We want to find the strain along [0001] under uniaxial stress at which the volume per atom of Ti3Al2W3C4 (P3m1) comes to 12.14 Å³, to within 0.01 Å³, and use r2SCAN calculations in VASP for this purpose. We cannot choose the setting freely, because runs are possible only at -1.6, -0.8, 0, +0.8 and +1.6 %.

At +1.6 %, the starting point, the result is 12.31 Å³. As stretching a crystal usually gives it more volume, and the present value is too high, the search moves towards +0.8 %. With this setting we obtain 12.25 Å³.

A straight line through the last two runs reaches the target at about -0.67 %. The nearest setting available is -0.8 %, which gives 12.16 Å³. The last step went the right way but not far enough, so the next run is at -1.6 %, further on. It gives 12.11 Å³. The search therefore ends without a setting that reaches the target within the tolerance. The results for -1.6 % and -0.8 %, which sit next to each other in the range, bracket the target of 12.14 Å³, but both lie outside the tolerance. The best we can report is -0.8 %, with 12.16 Å³, and a linear interpolation places the target at roughly -1.12 %.